The aim here is to find the thickness of a film with (11-20) faces at which the mean nearest-neighbour distance of GaAlN2 (P3m1) reaches 1.878 Å, to within 0.001 Å. This was done with calculations using SevenNet-l3i5 in SevenNet. For this part of the report, the only settings that could be modelled were 4.7, 6.3, 7.9 and 9.4 Å.

At 7.9 Å, the first calculation gives 1.874 Å. As the value is too low and the right direction is not yet known, the next run was at 4.7 Å. It gives 1.857 Å. The last step went the wrong way, so the next run was on the other side, at 9.4 Å. It gives 1.878 Å. This is close enough to 1.878 Å to meet the tolerance, and so the search ended.